The aim is to find which of 11 films that contain tungsten has a density of states near the Fermi level of 0.357 states/eV per atom within 0.020 states/eV per atom. Calculations with r2SCAN in VASP 6.6.1 treat the candidates one after the other.

We list the mean nearest-neighbour distance of all candidates, taken from earlier calculations, in the table below.

```
candidate,crystal structure,film,mean nearest-neighbour distance (Å)
CoWP(001),Pnma,10.0 Å,2.240
WSnTe4(110),Imma,8.4 Å,2.702
W5Mo(010),Cmmm,6.7 Å,2.687
W6C5(110),C2/m,4.4 Å,2.016
AuW(110),CsCl type,9.0 Å,2.735
TiW3(100),C2/m,8.9 Å,2.679
NbWSi2Ge2(100),C2/m,12.2 Å,2.601
VWGe4(110),C2/m,12.2 Å,2.621
WSiC2(11-20),R3m,9.3 Å,1.896
IrW(100),Pmma,4.4 Å,2.585
TaW6(10-10),R-3,6.8 Å,2.647
```

For films that contain tungsten, a larger mean nearest-neighbour distance mostly goes with a higher density of states near the Fermi level in earlier results. We use this trend to choose the next candidate.

1. For WSnTe4(110), the first candidate, the calculation gives 0.456 states/eV per atom.
2. The value exceeds the target. We therefore choose IrW(100), whose mean nearest-neighbour distance is smaller at 2.585 Å, and obtain 0.835 states/eV per atom.
3. The result for IrW(100) moves away from the target, against the rule of thumb, so the mean nearest-neighbour distance is not all that counts. We continue the search. To bring the value down, we move to W6C5(110), which has a smaller mean nearest-neighbour distance (2.016 Å). Its result is 0.472 states/eV per atom.
4. Since the result is too high, the next candidate has a smaller mean nearest-neighbour distance. WSiC2(11-20) (1.896 Å) gives 0.364 states/eV per atom.

The crystal thus meets the target of 0.357 states/eV per atom, and no further candidate is needed.